# SiGeO4 (Cmmm): band gap against strain along [100] under uniaxial stress

Goal: the strain along [100] under uniaxial stress where SiGeO4 (Cmmm)'s band gap comes to 2.735 eV, within 0.010 eV. Calculations are done with LDA in FLEUR MaX-R8.1. Before these calculations, the structures were relaxed with PBE. The available settings are -2.4, -1.2, 0, +1.2 and +2.4 %, and no others.

We begin at 0 % and get 2.626 eV.

The result is too low. To find which way to go, the next run is at −2.4 %. It gives 2.737 eV.

This meets the target 2.735 eV. No further runs are needed.

Interpolation between the runs puts exactly 2.735 eV at about −2.36 %.